### Finding the pressure that gives Ba2ZrTiO6 (P4/mmm) a chosen volume per atom

Aim: find the pressure at which Ba2ZrTiO6 (P4/mmm) has a volume per atom of 12.4 Å³, within 0.1 Å³. Method: LDA, run in VASP 6.6.1. Calculations are limited to 0, 4, 8 and 16 GPa.

At 0 GPa, the first calculation gives 13.3 Å³.

The value so far is too high. Since pressure lowers the volume per atom, the next setting is 8 GPa, on the side this points to. It gives 12.8 Å³.

The last two runs, joined by a straight line, point to about 14.4 GPa. The run is made at 16 GPa, the nearest setting, and gives 12.4 Å³.

16 GPa is the answer, with 12.4 Å³. In total the search used three runs.